Adjustment of the Fermi velocity of TiPt (CsCl type) through the pressure

For TiPt (CsCl type), the pressure is sought at which a Fermi velocity of 3.92 ×10⁵ m/s is obtained, with a tolerance of 0.01 ×10⁵ m/s. All runs were carried out with AM05+SOC in Elk 10.4.9. Structural relaxation was carried out with PBEsol before the calculations reported here. Runs can be carried out at 0, 3, 6 and 9 GPa and at no other settings.

The search is started at 0 GPa, which yields 3.78 ×10⁵ m/s.
Since the value at the extreme setting used first was too low, the search was continued on the only remaining side, with 6 GPa. A value of 3.88 ×10⁵ m/s was obtained.
The straight line through the two latest values crosses the target at roughly 8.4 GPa. Accordingly, 9 GPa is chosen as the nearest available setting, and 3.92 ×10⁵ m/s is obtained.
Since the deviation from 3.92 ×10⁵ m/s is within the tolerance, this setting was accepted and the search was terminated after three runs.